## Mean nearest-neighbour distance of KCl (rock salt) as a function of biaxial strain in the (110) plane

Using the unnamed code with PBEsol, we search for the biaxial strain in the (110) plane that brings the mean nearest-neighbour distance of KCl (rock salt) to 3.106 Å within 0.006 Å. Calculations are available only at -2, -1, 0, +1 and +2 %.

The first run, at 0 %, gives 3.122 Å.

With the value too high, the next step follows from physics: stretching a crystal usually moves its atoms apart. Hence -1 %, giving 3.091 Å. The neighbouring settings -1 % and 0 % bracket the target of 3.106 Å, but neither result is within tolerance. The closest is -1 %, with 3.091 Å. Linear interpolation between the two reaches the target at about -0.5 %.